Using PET-OMat-S in UPET 0.3.1, we searched for the strain along [100] under uniaxial stress that brings the uniaxial stress of Ga2FeMoGe2 (P-4m2) to −0.31 GPa, with a tolerance of 0.08 GPa. The calculations could only be carried out at -1.6, -0.8, +0.8 and +1.6 %, so the answer has to be read from these settings.

The search opened with a run at −1.6 %, which gave −0.61 GPa. Since more stretching needs more tensile stress, and the value found so far was too low, the search shifted to +0.8 %, where the result was 0.44 GPa. The last two runs, joined by a straight line, point to about −0.91 %. At −0.8 %, the nearest setting we could use, the calculation gave −0.27 GPa. This lies within the tolerance, so the search ended here after three runs.